MgF2 (rutile): mean nearest-neighbour distance against strain along [110] under uniaxial stress

This section determines, by vdW-DF-C09 calculations in SIESTA, the strain along [110] under uniaxial stress that brings the mean nearest-neighbour distance of MgF2 (rutile) to 2.000 Å within 0.001 Å. Only the settings -0.8, 0, +0.8 and +1.6 % can be computed.

Run 1: at 0 %, result 1.988 Å.

The setting +1.6 % is chosen next, since the value so far is too low and stretching a crystal usually moves its atoms apart. The calculation at +1.6 % gives 2.002 Å.

The runs at 0 % and +1.6 % bracket the target, so +0.8 %, lying between them, is calculated next and gives 1.996 Å.

No available setting meets the tolerance. The target 2.000 Å lies between the results for +0.8 % and +1.6 %, which are neighbouring settings, but neither result is close enough. The closer of the two is +1.6 %, with 2.002 Å. Linear interpolation between the two results reaches the target at about +1.33 %.